At which thickness of a film with (11-20) faces does the density of states near the Fermi level of HfMoN2 (P-6m2) come to 0.666 states/eV per atom, within 0.010 states/eV per atom? We answer this with PBE calculations in SIESTA. Prior to these calculations, the structures were relaxed with PBEsol. Calculations are available only at 4.4, 5.9, 7.3 and 8.8 Å.

At 8.8 Å, the first calculation yields 0.446 states/eV per atom.

At the extreme setting the first result was too low, which leaves settings on one side only. The next run, at 7.3 Å, gave 0.546 states/eV per atom.

Since the last step approached the target without reaching it, we go further, to 5.9 Å, and obtain 0.608 states/eV per atom.

The last step moved in the right direction but not far enough, so the next run is at 4.4 Å, further on. It gives 0.669 states/eV per atom.

This value falls within the tolerance, and no further runs are needed.